We have 16 crystals of four elements to choose from. We want one with an effective hole mass of 1.191 mₑ, give or take 0.060 mₑ. Each candidate is calculated in turn with r2SCAN in the unnamed code.

Here is the minimum direct gap of each candidate, as found in earlier calculations.

\begin{tabular}{lrr}
\hline
candidate & structure & minimum direct gap (eV) \\
\hline
Ga2BSbAs2 & P3m1 & 1.0 \\
TiGeN2O & Cc & 3.1 \\
AlGaSbP & P3m1 & 0.7 \\
Si2GeSnO8 & Cmmm & 3.5 \\
MgCd5SeS5 & P31m & 1.8 \\
LiAl3As2Se2 & P-4m2 & 2.3 \\
CaZr2PbO6 & I-42m & 3.8 \\
BeAg2SnSe4 & I-4 & 0.9 \\
CsLiZnF4 & P4/mmm & 6.0 \\
Y2ScAlO6 & P-6m2 & 3.6 \\
AlGa2In3P6 & Cm & 1.5 \\
MgSiAsP & I2\_12\_12\_1 & 1.6 \\
YSc2InN4 & I-4m2 & 1.2 \\
LuCuSeS & I4\_1md & 1.9 \\
LiTl2SbI6 & Fm-3m & 2.4 \\
Ca3MgC4N8 & R-3m & 4.3 \\
\hline
\end{tabular}

Earlier results for crystals of four elements show that those with a larger minimum direct gap mostly have a larger effective hole mass. We use this to guide the choice.

First up is TiGeN2O, with an effective hole mass of 1.928 mₑ.

Too high. The next candidate should have a smaller minimum direct gap. We choose YSc2InN4, whose minimum direct gap is 1.2 eV, and get 0.428 mₑ.

From the last two results, a straight line points to a minimum direct gap of roughly 2.2 eV. We take LiAl3As2Se2, with 2.3 eV, as the closest. It gives 0.470 mₑ.

This is too low, so we go to a crystal with a larger minimum direct gap. That is LiTl2SbI6, with 2.4 eV. Its result is 1.187 mₑ.

The search is over after four runs: this crystal is the one we were looking for.